### Searching crystals that contain zirconium for a set effective electron mass

Among 10 crystals that contain zirconium, the aim was an effective electron mass of 0.594 mₑ to within 0.020 mₑ. Each candidate was calculated in turn with vdW-DF-C09 in SIESTA 5.4.2. The geometries used here came from an earlier relaxation with PBE. Values of band gap for all candidates were already available from earlier calculations:

```
candidate      structure  band gap (eV)
Ba4Zr2SnPbO12     I4/mmm           0.67
ZrSi3O8              R3m           4.65
ZrHf3S8            P-4m2           0.60
Ba2ZrPbO6         P4/mmm           0.94
ZrSi4GeN8             Pm           2.58
Sr4ZrHfTi2O12     I4/mmm           2.32
KLaZr2O6            Imm2           3.54
Ba2ZrHfO6         P4/mmm           3.19
Ba2ZrTiO6         P4/mmm           2.15
Sr2ZrSnO6           Amm2           2.09
```

The choice was guided by earlier results for crystals that contain zirconium: a larger band gap mostly went with a larger effective electron mass. First, Sr2ZrSnO6 was calculated and gave 0.302 mₑ. Too low: the next choice was KLaZr2O6, whose band gap was larger at 3.54 eV. The result was 1.013 mₑ. From a straight line through the two latest results, the target lay near a band gap of 2.69 eV. We took ZrSi4GeN8, at 2.58 eV, and obtained 0.740 mₑ. The linear estimate pointed to a band gap of about 2.07 eV. Among the remaining candidates, Ba2ZrTiO6 was nearest with 2.15 eV, and it gave 0.598 mₑ. With this result the crystal was identified, and the search was complete.